The question here is at which biaxial strain in the (010) plane the mean nearest-neighbour distance of GeSn2Pb3 (Imm2) reaches 2.843 Å, within 0.002 Å. I answered it with r2SCAN calculations in VASP. I should say that runs are possible at 0, +1.5, +3 and +4.5 % and at nothing in between.

At 0 %, the first calculation gave 2.809 Å. Up to now the value is too low. It is known that stretching a crystal usually moves its atoms apart. Following that, the search moves on to +1.5 %, where the result is 2.828 Å. Going by a straight line through the last two points, the target should be reached near +2.7 %. The nearest available setting, +3 %, gave 2.844 Å. That meets the target within the tolerance, so there was no need to go further. In all, the search used three runs.